Our search covers 10 crystals of space group Pm. The target is a band gap of 0.862 eV with a tolerance of 0.100 eV. Each step is one calculation with LDA in Quantum ESPRESSO 7.5. Before we begin, it helps to see what is known. Earlier calculations give the following formation energies for the candidates.

```
candidate	formation energy (eV/atom)
ZrHfV2Si4	-0.6754
HfGe3Sn4N8	-0.3941
Si2Ge3SnN8	-0.5834
NiPtSiGe	-0.5521
ZrHfTi2Si4	-0.9002
BaZr2PbO6	-3.2168
YAlGa2N4	-1.1740
Zr3HfPb4S12	-1.2711
GaIn5As2P4	-0.2172
NbSiC2	0.0994
```

For crystals of space group Pm, earlier results suggest a pattern. Where the formation energy is higher, the band gap is mostly smaller. We let this guide the search. We begin with ZrHfV2Si4. Its band gap comes out as 0.000 eV. The value is below the target. We therefore choose Zr3HfPb4S12, which has a lower formation energy of -1.2711 eV/atom, and obtain 0.931 eV. This is within the tolerance of the target, so this crystal is the one we were looking for.